Here the maximum zone-centre phonon frequency without LO shift of YSc2N3 (P-3m1) should come out at 662.98 cm⁻¹, within 1.00 cm⁻¹. The unknown is the biaxial strain in the (0001) plane. We search for it with MACE-MPA-0+D3(BJ) runs in MACE. Calculations can be run at -2.4, -1.6, -0.8 and 0 %, and at no other setting.

At 0 %, the starting point, the value is 645.19 cm⁻¹. The first setting was the outermost one available. Its value was too low. So the remaining choices all lie on one side. We try -0.8 % next and obtain 653.99 cm⁻¹.

On a straight line through the last two results, the target lies at about -1.62 %. At -1.6 %, the nearest available setting, we get 662.52 cm⁻¹. This meets the target of 662.98 cm⁻¹. We stop here.

Here are all the runs from this section, listed in the order they were made.

| strain (%) | max. phonon at Γ, no LO shift (cm⁻¹) |
|---|---|
| 0 | 645.19 |
| -0.8 | 653.99 |
| -1.6 | 662.52 |